The goal is an elastic constant C44 of 63.3 GPa, within 4.0 GPa. The candidates are 15 crystals that contain aluminium. We calculate them one after the other with PET-OMat-S, using UPET. We already know the formation energy of every candidate from earlier calculations:

```json
[
  {"candidate": "Al2SbAs", "structure": "P4/mmm", "formation energy (eV/atom)": 0.003},
  {"candidate": "Al5CoAg2", "structure": "P-3m1", "formation energy (eV/atom)": -0.099},
  {"candidate": "Al4In2As5P", "structure": "P3m1", "formation energy (eV/atom)": -0.140},
  {"candidate": "YAl8Au4", "structure": "I4/mmm", "formation energy (eV/atom)": -0.368},
  {"candidate": "Ti2Al12WMo", "structure": "P4/mmm", "formation energy (eV/atom)": -0.314},
  {"candidate": "Al3GaB2N6", "structure": "P31m", "formation energy (eV/atom)": -1.029},
  {"candidate": "AlCdSbSe", "structure": "R3m", "formation energy (eV/atom)": -0.416},
  {"candidate": "ScAl2GaN4", "structure": "R3m", "formation energy (eV/atom)": -1.074},
  {"candidate": "Al2NiAgRu", "structure": "I4mm", "formation energy (eV/atom)": -0.423},
  {"candidate": "AlGaCu2Te4", "structure": "I-4", "formation energy (eV/atom)": -0.314},
  {"candidate": "ZnAl3Pt12", "structure": "P4/mmm", "formation energy (eV/atom)": -0.605},
  {"candidate": "MnAl2", "structure": "fluorite", "formation energy (eV/atom)": 0.065},
  {"candidate": "Al2B2P3N", "structure": "P3m1", "formation energy (eV/atom)": -0.439},
  {"candidate": "AlGa5Sb3As3", "structure": "R3", "formation energy (eV/atom)": -0.205},
  {"candidate": "Al2InSb2N", "structure": "I-4m2", "formation energy (eV/atom)": -0.050}
]
```

Earlier results for crystals that contain aluminium show a pattern. Those with a higher formation energy mostly have a lower elastic constant C44. This guides our choice. We start with ScAl2GaN4. Its elastic constant C44 comes out as 114.1 GPa. The result is too high, so we go to a higher formation energy. The next candidate is ZnAl3Pt12 (formation energy −0.605 eV/atom). We get 94.2 GPa. This is too high. So we pick a crystal with a higher formation energy: YAl8Au4, with −0.368 eV/atom. It gives 10.2 GPa. A straight line through the last two results puts the target at a formation energy of about −0.518 eV/atom. Of the crystals left, Al2B2P3N comes nearest, with −0.439 eV/atom. It gives 63.8 GPa. This value is close enough to 63.3 GPa. We have found our crystal.